The question here was which of the 12 crystals of space group R-3m reaches a density of 2.385 g/cm³ to within 0.400 g/cm³. I used PET-OMAD-S in UPET and calculated the candidates one after the other.

Before calculating anything, I listed the known mean atomic mass of every candidate.

| candidate | mean atomic mass (u) |
|---|---|
| Sb | 122 |
| VAuO2 | 70 |
| Si4C | 25 |
| Zn4GaHgOs2 | 114 |
| Zn2TeSe | 84 |
| PdRu | 104 |
| Zr2NbB6 | 38 |
| Zr3Hf2N5 | 70 |
| LiGaO2 | 27 |
| VMn4Cr2W | 70 |
| TiMo3 | 84 |
| SrCN2 | 32 |

Since earlier results for crystals of space group R-3m show that a higher mean atomic mass mostly means a higher density, I used the mean atomic mass to decide where to look next. For Zn2TeSe, the first candidate, I got a density of 6.849 g/cm³. The value was too high. I therefore picked Zr2NbB6, with a lower mean atomic mass of 38 u, and got 6.471 g/cm³. To bring the result down, I went to Si4C, which has a lower mean atomic mass (25 u). Its result was 2.624 g/cm³. So this is the crystal I was searching for, and I stopped at this point.